Among 12 carbon vacancies, a crystal with a defect formation energy of 0.64 eV ± 0.10 eV is sought. Candidates are calculated one by one with PBEsol in GPAW 26.7.0. Earlier calculations give the following values of the maximum shift of a host atom for the candidates.

| candidate | crystal structure | defect | max. shift of a host atom (Å) |
|---|---|---|---|
| Nb4BP2C | P-3m1 | C vacancy, cell of 31 atoms | 0.05 |
| SnC | P6_3mc | C vacancy (site 2 of 2), cell of 31 atoms | 0.11 |
| MoSiC2 | P-4m2 | C vacancy, cell of 31 atoms | 0.33 |
| AlInTeC | R3m | C vacancy, cell of 27 atoms | 0.74 |
| C | C2/m | C vacancy (site 3 of 4), cell of 31 atoms | 0.19 |
| Ge3C | P3m1 | C vacancy, cell of 35 atoms | 1.51 |
| Si3SnPbC3 | – | C vacancy (site 1 of 3), sheet, cell of 31 atoms | 0.21 |
| GeSnC2 | – | C vacancy (next to 2 Ge and 1 Sn), sheet, cell of 31 atoms | 0.38 |
| Si3GeSn2C4 | R3m | C vacancy (site 2 of 4), cell of 29 atoms | 0.20 |
| HfSiC2 | P3m1 | C vacancy (site 2 of 6), cell of 35 atoms | 0.21 |
| TiSi4C5 | R3m | C vacancy (site 5 of 5), cell of 39 atoms | 0.07 |
| Ga13C2 | R-3m | C vacancy, cell of 29 atoms | 0.27 |

Among carbon vacancies, a larger maximum shift of a host atom mostly goes with a lower defect formation energy, according to earlier results. The choice of the next candidate follows this trend. The C vacancy in Si3SnPbC3 is taken first. Result: 2.27 eV. This is too high, so a crystal with a larger maximum shift of a host atom is next: the C vacancy in AlInTeC, with a maximum shift of a host atom of 0.74 Å. It gives −0.19 eV. This is too low, so a crystal with a smaller maximum shift of a host atom is next: the C vacancy in MoSiC2, with a maximum shift of a host atom of 0.33 Å. It gives 0.15 eV. Below target, so the next choice is the C vacancy in Ga13C2, with a smaller maximum shift of a host atom of 0.27 Å. It yields 0.98 eV. The closest result was that of the C vacancy in Ga13C2, 0.98 eV. By the computed values and the search rule, the wanted maximum shift of a host atom lies between 0.27 Å and 0.33 Å. The list of untried candidates contains none in this range, and the search ends here without a match.